This report tracks a search: we vary the biaxial strain in its plane for BiSbTe2Se (single layer) until its film height reaches 7.205 Å within 0.008 Å, calculating with PBEsol in VASP. At present the workflow accepts just the settings 0, +0.5, +1 and +1.5 %.

We start at +1 % and get 7.221 Å.

We are above the target, but one result cannot show the direction. A second run at 0 % gives 7.298 Å.

That step moves away from the target. We therefore try +1.5 %, on the other side, and get 7.182 Å.

Between +1 % and +1.5 %, which sit next to each other among the available settings, the result crosses 7.205 Å without either run landing within the tolerance. The search reports +1 % as the closest, at 7.221 Å. Linear interpolation gives about +1.21 %.